Which of 13 crystals of space group Cmc2_1 has a transverse speed of sound of 2.073 km/s, to within 0.040 km/s? The transverse speed of sound is calculated with MACE-MPA-0+D3(BJ) in MACE 0.3.16, one candidate at a time.

The table below gives the volume per atom of each candidate, taken from earlier calculations.

| candidate | volume per atom (Å³) |
|---|---|
| Hf2GeN2O3 | 13.2 |
| Zn2CdTe3 | 30.7 |
| Li2SnS3 | 21.3 |
| Mg2CdSeS2 | 24.5 |
| Na2GeS3 | 24.4 |
| Zn3Te2S | 25.1 |
| Ti2N2O | 16.0 |
| Li2AgI3 | 32.4 |
| In3SbAs2 | 30.5 |
| Li2GeS3 | 19.7 |
| RbKS3 | 28.6 |
| In3As2P | 27.7 |
| RbNaS3 | 26.9 |

For crystals of space group Cmc2_1, earlier results indicate that the transverse speed of sound is mostly lower where the volume per atom is larger. We let this steer the search.

The search opens with Zn3Te2S, which gives 1.981 km/s.

Since the value is too low, we choose Na2GeS3, with a smaller volume per atom of 24.4 Å³, and obtain 2.170 km/s.

To bring the value down, we move to Mg2CdSeS2, whose volume per atom of 24.5 Å³ is larger. Its result is 2.099 km/s.

This crystal is therefore the one we wanted, found after three runs.